Searching crystals of four elements for a wanted longitudinal speed of sound

We looked for a crystal among 12 crystals of four elements whose longitudinal speed of sound is 4.059 km/s, with a tolerance of 0.100 km/s. Each candidate was calculated in turn with PET-MAD-S 1.6+D3(BJ) in UPET. To guide the search, the table shows the known mean atomic mass of each candidate.

| candidate | structure | mean atomic mass (u) |
|---|---|---|
| AlGaInN3 | P3m1 | 42.26 |
| Li2VBiO6 | R3 | 36.98 |
| Mg2CdHg3Te6 | C2 | 127.37 |
| Zn2Cd4TeS5 | C2 | 72.36 |
| Zr3HfSn4S16 | P2/m | 60.00 |
| Ba5Sr3Zn4S12 | Pm | 66.49 |
| CaAlSbO | P6_3mc | 51.20 |
| In3SbAsP | Pm | 95.35 |
| Al2Ga2InSb5 | Cm | 91.70 |
| Cd4HgTe4Se | Imm2 | 123.96 |
| LiWBiO6 | Imma | 55.08 |
| Ga3SbAsP | P3m1 | 72.80 |

For crystals of four elements, a higher mean atomic mass usually goes along with a lower longitudinal speed of sound, based on earlier results. This helped us choose the next candidate.

We started with Zr3HfSn4S16, which gives 4.346 km/s.

This is higher than we want, so we went to Ba5Sr3Zn4S12, whose mean atomic mass of 66.49 u is higher. We get 4.497 km/s.

With Ba5Sr3Zn4S12 the value moved the wrong way, even though the rule of thumb said otherwise. The mean atomic mass alone does not settle it, so we went on. To lower the result, Zn2Cd4TeS5 is taken next, with a higher mean atomic mass of 72.36 u. It gives 4.197 km/s.

Following a straight line through the last two points, the target should be at a mean atomic mass of roughly 75.06 u. Ga3SbAsP (72.80 u) is the closest remaining candidate, and it gives 4.736 km/s.

Against our rule of thumb, Ga3SbAsP ends up further from the target. This shows that the mean atomic mass is not the only thing that counts, so we continued the search. To bring the value down, we select Al2Ga2InSb5, whose mean atomic mass of 91.70 u is higher, and obtain 4.057 km/s.

This crystal fits the target of 4.059 km/s, and the search ends after five runs.